**Setting the biaxial strain in the (100) plane to obtain a given volume per atom for RbN2 (I4/mmm)**

We ask at which biaxial strain in the (100) plane the volume per atom of RbN2 (I4/mmm) reaches 20.78 Å³ within 0.03 Å³, and answer this with PBEsol calculations in VASP. We compute this quantity only at -1.5, -0.75, 0, +0.75 and +1.5 %.

At +0.75 %, the calculation yields 21.02 Å³. With the current value too high, we turn to 0 %, because stretching a crystal usually gives it more volume. This run yields 20.90 Å³. The straight line through the two most recent points crosses the target at roughly -0.75 %. Running at -0.75 %, as close as the settings allow, gives 20.77 Å³. The result meets the tolerance, and no further runs are needed.

We summarize all of these runs below, in the order in which they were made.

| strain (%) | volume per atom (Å³) |
|---|---|
| 0.75 | 21.02 |
| 0 | 20.90 |
| -0.75 | 20.77 |